Selecting from crystals that contain aluminium by minimum direct gap

Which of 14 crystals that contain aluminium has a minimum direct gap of 0.893 eV within 0.200 eV? The minimum direct gap is calculated with B3LYP in VASP, one candidate at a time. Before the calculations, each structure was relaxed with r2SCAN. The known mean atomic mass of the candidates is as follows:

| candidate | mean atomic mass (u) |
|---|---|
| Al2CS (P-4m2) | 25 |
| Rb2KAlF6 (Fm-3m) | 35 |
| Y2Sc3Al3N8 (Cm) | 32 |
| Al6SbAsP4 (C222) | 40 |
| AlN (wurtzite) | 20 |
| Sc2AlGaO6 (P-6m2) | 28 |
| AlIn2As3 (Imm2) | 80 |
| AlGaIn2Sb4 (Amm2) | 102 |
| Y2Sc2AlInN6 (P2/m) | 41 |
| Mg3Sc2Al3InO12 (Cm) | 26 |
| ScAl2Ga3N6 (P-4m2) | 33 |
| Al2Ga3InN6 (P-4m2) | 38 |
| ScAl2GaO6 (R3) | 26 |
| YAl2Ga3N6 (P-4m2) | 36 |

The choice uses the trend found earlier for crystals that contain aluminium: a higher mean atomic mass mostly comes with a smaller minimum direct gap.

The first candidate, Sc2AlGaO6, gives 5.514 eV. Too high. The next candidate has a higher mean atomic mass: AlIn2As3, at 80 u, gives 1.320 eV. This is too high, so a crystal with a higher mean atomic mass follows: AlGaIn2Sb4 (102 u), which gives 0.894 eV. This crystal matches the target of 0.893 eV within tolerance and is the one sought, found after three runs.